Which of these 10 crystals that contain tin has a transverse speed of sound of 3.39 km/s? We accept anything within 0.09 km/s and check candidates one by one with PET-MAD-S 1.6 calculations in UPET. The table below lists the mean nearest-neighbour distance for each candidate, taken from earlier calculations.

| candidate | structure | mean nearest-neighbour distance (Å) |
|---|---|---|
| Si4GeSn | P3m1 | 2.41 |
| Cu2WSnO6 | R-3 | 1.96 |
| Ge3SnS4 | C2/m | 2.60 |
| HgSnTeSe | P4/mmm | 2.97 |
| Si4SnC | Imm2 | 2.20 |
| Mg4SnN4 | P-43m | 2.08 |
| SiGeSnN4 | Pm | 1.82 |
| NaCuSnN2 | P-4m2 | 2.23 |
| Ru4GeSn3 | R3 | 2.56 |
| Ag2HgSnTe2S2 | Fmm2 | 2.58 |

To choose the next candidate, we lean on earlier results for crystals that contain tin, which show that those with a larger mean nearest-neighbour distance mostly have a lower transverse speed of sound.

The first candidate is HgSnTeSe, which gives 1.66 km/s. This is below the target. The next crystal is Ru4GeSn3, whose mean nearest-neighbour distance of 2.56 Å is smaller. It gives 2.45 km/s. The linear estimate from the last two results is a mean nearest-neighbour distance of about 2.07 Å. We take Mg4SnN4 (2.08 Å), the closest one left, and get 4.82 km/s. Linearly, the last two results point to a mean nearest-neighbour distance near 2.37 Å. The closest candidate still open is Si4GeSn at 2.41 Å, which gives 3.38 km/s. That settles it: this is the crystal we were looking for, found after four runs.